# Which biaxial strain in the (100) plane gives the target density for Cu2AgSn (Amm2)

To find out which biaxial strain in the (100) plane brought the density of Cu2AgSn (Amm2) to 9.65 g/cm³ (within 0.01 g/cm³), I did a series of calculations in Quantum ESPRESSO with PBEsol. The calculations could only be run at -1.5, -0.75, 0, +0.75 and +1.5 %.

The first run, at 0 %, gave 9.54 g/cm³. The result so far was too low, and stretching a crystal usually lowers its density. That pointed to -1.5 % as the next setting, which gave 9.68 g/cm³. The target was bracketed by the runs at -1.5 % and 0 %. A run at -0.75 %, between those, gave 9.61 g/cm³. No setting hit the target. The results for -1.5 % and -0.75 %, which are neighbours among the available settings, bracketed 9.65 g/cm³, but neither was within the tolerance. The closest was -1.5 % at 9.68 g/cm³, and a straight line between the two results reaches the target at about -1.18 %.